Which strain along [11-20] under uniaxial stress puts the transverse strain of InPO3 (R3m) at 0.168 %, within 0.030 %? Calculations with rev-vdW-DF2 in VASP settle it. Runs are only available at -1.5, -0.75, +0.75 and +1.5 %.

First run at +0.75 %, result -0.163 %. Since a crystal that is stretched in one direction usually shrinks across it and the value so far is too low, -1.5 % is the next setting to try. It gives 0.381 %. The last two runs, joined by a straight line, put the target near -0.62 %. The closest available, -0.75 %, gives 0.178 %. That is within the tolerance, so the search stops here.